A target minimum direct gap among crystals of four elements

PBE0 calculations in VASP are run on 10 crystals of four elements, one at a time, until one shows a minimum direct gap of 4.7 eV within 0.2 eV. The geometries come from a prior relaxation with r2SCAN. The mean atomic mass of each candidate is already known:

```
candidate	structure	mean atomic mass (u)
AlGa3Sb2As2	Pmm2	78.7
Ba2TiSnO6	Fm-3m	53.7
TiSiGeO6	P2	27.2
Ba2SrTi3O9	Amm2	43.3
ScInAg2S4	P2/m	63.0
ScAl2GaO6	P-3m1	26.5
CuSiBiS	R3m	83.2
Si2SnCO8	C2	26.2
CaVAsO6	Cm	29.1
Hf2Pt2SeS7	Cm	87.5
```

Among crystals of four elements, a higher mean atomic mass has mostly gone with a smaller minimum direct gap in earlier results, and the search uses this.

For Si2SnCO8, the first candidate, the calculated minimum direct gap is 5.8 eV.

The result lies above the target. A crystal with a higher mean atomic mass comes next, Ba2SrTi3O9 (43.3 u), and gives 4.6 eV.

With this result, the crystal fits the target of 4.7 eV, and no further candidates are needed. The search took two runs.